### Crystals of three elements screened by transverse speed of sound

Target: a transverse speed of sound of 2.2 km/s ± 0.1 km/s. Candidates: 10 crystals of three elements. Method: SevenNet-l3i5+D3(BJ), SevenNet, one candidate per run.

Earlier calculations give the following values of volume per atom for the candidates.

```
candidate         volume per atom (Å³)
CaMg2Bi2 (P-3m1)                 29.27
HfTiSe4 (Pc)                     21.02
Zr2N2O (I4/mmm)                  18.06
MgZn5O6 (R3)                     12.11
GaInN2 (P3m1)                    13.59
Al2PO5 (P-1)                      9.90
CaMg2N2 (P-3m1)                  12.95
TaNbN2 (Imm2)                    10.72
GaIn2Sb3 (Cc)                    32.66
GaAlN2 (P3m1)                    10.94
```

For crystals of three elements, previous results show that the transverse speed of sound is mostly lower where the volume per atom is larger. The next candidate is chosen with this in mind. Candidate 1: GaAlN2. Result: 4.7 km/s. Too high. Moving to a larger volume per atom, the search takes GaIn2Sb3, whose volume per atom is 32.66 Å³, and obtains 1.6 km/s. Joining the two latest results by a straight line places the target near a volume per atom of 28.46 Å³. CaMg2Bi2, with 29.27 Å³, is the nearest remaining candidate and yields 1.6 km/s. Since the value lies below the target, HfTiSe4 is chosen for its smaller volume per atom of 21.02 Å³. Its result is 2.0 km/s. The last two results, taken on a straight line, point to a volume per atom of about 16.89 Å³. The next candidate is therefore Zr2N2O (18.06 Å³), giving 2.7 km/s. Search concluded without a match. On the results so far and the selection rule, the sought crystal should have a volume per atom between 18.06 Å³ and 21.02 Å³, yet none of the remaining candidates falls within that interval. The closest value obtained was that of HfTiSe4, at 2.0 km/s.